**Finding the number of layers at which MoTeSe (P6_3mc) attains a chosen energy above the bulk**

The aim here is to find at which number of layers the energy above the bulk of MoTeSe (P6_3mc) comes to 0.676 J/m², within 0.004 J/m². I answer this with PBE+D3(BJ) calculations in VASP. Calculations can be carried out only at the following settings: 1, 2, 3 and 4 layers.

My first run used 1 layer and gave a value of 0.612 J/m². My first run, at an end of the range of settings, fell short of the target. With every remaining setting on one side of it, I continued with 3 layers and obtained 0.678 J/m². With this value inside the tolerance, I stopped the search after two runs in total.